We search 16 crystals that contain lithium for a density of 7.67 g/cm³ within 0.30 g/cm³, computing one candidate at a time with PET-OMat-S in UPET.

You start from the known mean atomic masses of the candidates, listed below.

```
candidate	mean atomic mass (u)
NaLiCrO4 (Cmcm)	20.85
LiMgAuSn (F-43m)	86.73
Li4SiPCN3 (Amm2)	14.09
LiI (rock salt)	66.92
LiAlCo4Se8 (F-43m)	64.39
LiN3 (C2/m)	12.24
NaLiH2 (P4/mmm)	7.99
LiMgCdPd (F-43m)	62.52
Li2InSb (P4/mmm)	62.62
LiGaS2 (I-42d)	35.20
CaLi3MnAs3 (R-3)	42.58
LiCo2Ge (Heusler)	49.36
LiMnSnO4 (Pmc2_1)	34.94
Li2InPTe (P4/mmm)	57.45
LiScC2 (P4/nmm)	18.98
LiAu (CsCl type)	101.95
```

The choice follows a trend from earlier results for crystals that contain lithium. Where the mean atomic mass is higher, the density is mostly higher as well.

The first candidate is NaLiH2, and its density comes out as 1.17 g/cm³.

Since the value falls short of the target, LiI comes next, with a higher mean atomic mass of 66.92 u. It gives 4.08 g/cm³.

That is too low, so the next candidate has a higher mean atomic mass: LiAu, with 101.95 u. It gives 11.10 g/cm³.

The last two points suggest, on a straight line, a mean atomic mass of roughly 84.83 u. Among the remaining crystals LiMgAuSn is closest, at 86.73 u. Its result is 7.75 g/cm³.

The value is close enough to 7.67 g/cm³, so this crystal is the answer.